# Picking from crystals of two elements the crystal closest to a target mean nearest-neighbour distance

Question: which of 12 crystals of two elements has a mean nearest-neighbour distance of 2.4846 Å, within 0.0300 Å? We calculate the mean nearest-neighbour distance with PET-OMAD-S+D3(BJ) in UPET, one candidate at a time.

Known beforehand, the mean atomic mass of the candidates:

```
candidate    structure  mean atomic mass (u)
Ga2O3             R-3c                 37.49
TiO2          I4_1/amd                 26.62
ZnO        zinc blende                 40.69
CuP2            P2_1/c                 41.83
Si3N4           P6_3/m                 20.04
WS2           P6_3/mmc                 82.65
ZnCl2         P4_2/nmc                 45.43
P2O3             Fd-3m                 21.99
MoSe2         P6_3/mmc                 84.63
NaF          rock salt                 20.99
SiC7             P-43m                 14.02
SiO2             Fd-3m                 20.03
```

For crystals of two elements, earlier results point one way: a higher mean atomic mass mostly comes with a larger mean nearest-neighbour distance. The choice of candidate follows this.

The first crystal calculated is WS2. Result: 2.3886 Å.

Below target. Next is MoSe2, with a higher mean atomic mass of 84.63 u. Result: 2.5013 Å.

That matches the target of 2.4846 Å, so this crystal is the one, found after two runs.